### Target mean nearest-neighbour distance for InSbTe3 (single layer) through adjustment of the share of In replaced by Ga

We want to find the share of In replaced by Ga at which InSbTe3 (single layer) has a mean nearest-neighbour distance of 2.873 Å, give or take 0.003 Å. The runs use PBEsol in GPAW. For this question the available settings are 0, 33.3, 66.7 and 100 %. Intermediate values cannot be run.

The first run, at 66.7 %, gives 2.881 Å. This is too high, and one run does not tell us which way to go, so a second run is made at 100 %. It gives 2.868 Å. This search finds no suitable setting. The results for 66.7 % and 100 % lie on opposite sides of 2.873 Å, and neither is within the tolerance. The nearer is 100 %, at 2.868 Å. If the result changes linearly between them, the target corresponds to about 87 %.